### Which biaxial strain in the (0001) plane gives the wanted volume per atom for TaMo (R-3m)

The volume per atom of TaMo (R-3m) should come to 16.8 Å³, within 0.1 Å³. I searched for the biaxial strain in the (0001) plane that does this, using PBEsol in VASP. The calculations can only be done at 0, +1.5, +3 and +4.5 %, so those are the values to pick from.

At +4.5 %, the result was 17.2 Å³. We are too high at this point. It is known that stretching a crystal usually gives it more volume. That points to +1.5 %, which gives 16.6 Å³. A straight line through the two latest results hits the target near +2.5 %. The nearest setting is +3 %, and there the result was 16.9 Å³. This lies within the tolerance of the target. The search took three runs.